I looked among 12 point defects in crystals that contain silicon for a maximum gap near the Fermi level of 1.22 eV, within 0.10 eV. The maximum gap near the Fermi level was calculated for one candidate after another, with PBE in the unnamed plane-wave code.

The following table shows, for every candidate, the distance to the site's neighbours known from earlier calculations.

```
candidate    crystal structure                      defect  mean distance to neighbours (Å)
Cs3La3Si2I4                 Cc  Hf-doped, cell of 24 atoms                             2.60
HfSiC2                    P3m1  Ga-doped, cell of 32 atoms                             2.09
Si2GeN4                   Imma   O-doped, cell of 28 atoms                             2.04
Y2Si2O7                   C2/m  In-doped, cell of 44 atoms                             2.21
Si3Ge2                    C2/m  As-doped, cell of 40 atoms                             2.50
TiSi2O6                     C2   N-doped, cell of 36 atoms                             1.80
SiGe3O8                   P2/m  Al-doped, cell of 48 atoms                             1.91
Si3Ge5                    P3m1  Bi-doped, cell of 72 atoms                             2.70
SnSiO4                  C222_1   P-doped, cell of 24 atoms                             2.26
Mg2SiO4                 spinel  Cu-doped, cell of 56 atoms                             2.12
SiGeSn2O8                 Cmm2  In-doped, cell of 48 atoms                             2.13
SiGe                        P1   P-doped, cell of 48 atoms                             2.38
```

For point defects in crystals that contain silicon, earlier results indicate that a larger distance to the site's neighbours mostly goes with a smaller value of maximum gap near the Fermi level, and I chose the candidates with this in mind. The first candidate is Hf-doped Cs3La3Si2I4, and its maximum gap near the Fermi level comes out as 0.30 eV. Since the result is too low, the next candidate has a smaller distance to the site's neighbours. I chose P-doped SiGe (2.38 Å), which gives 0.47 eV. Too low, so I looked for a smaller distance to the site's neighbours and took In-doped Y2Si2O7 (2.21 Å). The result is 4.13 eV. A straight line through the last two results puts the target at a distance to the site's neighbours of about 2.35 Å. Of the remaining candidates, P-doped SnSiO4 comes closest (2.26 Å), and it gives 1.26 eV. This crystal is the one I was looking for.